## Crystals that contain gallium screened for a given band gap

Among 13 crystals that contain gallium, one with a band gap of 0.362 eV ± 0.070 eV is to be found. PBE calculations in GPAW 26.7.0 are made for one candidate at a time. Prior to these calculations, the structures were relaxed with PBE+D3(BJ).

Already available for all candidates is the mean atomic mass, as listed below.

| candidate | structure | mean atomic mass (u) |
|---|---|---|
| GaAgH4O4 | P2/m | 24.6 |
| Ta2GaBiSe8 | P2 | 106.0 |
| Ga3InTeSe3 | P3m1 | 86.1 |
| Ga2InSe2S | Cm | 74.0 |
| LiGaCl4 | C2/m | 36.4 |
| GaInS2 | P-3m1 | 62.2 |
| VGaSe2S2 | P-6m2 | 57.1 |
| ScGaO3 | P3m1 | 32.5 |
| Ga4TeSe2S | P3m1 | 74.6 |
| Ga2SeS | P-3m1 | 62.6 |
| GaSbP2 | P3m1 | 63.4 |
| GaInSeS | P-3m1 | 73.9 |
| Ga4Se3S | P3m1 | 68.5 |

The candidates were chosen with the help of a trend seen in earlier results for crystals that contain gallium: where the mean atomic mass is higher, the band gap is mostly smaller. The first candidate is LiGaCl4, for which 3.187 eV is obtained. Since the value is too high, a higher mean atomic mass is looked for. Ta2GaBiSe8 (106.0 u) is chosen and gives 0.000 eV. The result is below the target. Ga3InTeSe3, whose mean atomic mass is lower (86.1 u), is calculated next, and 0.000 eV is obtained. The value lies below the target, and a candidate with a lower mean atomic mass is taken: Ga4TeSe2S (74.6 u), which gives 0.357 eV. This crystal matches the target of 0.362 eV within the tolerance and is taken as the result of the search.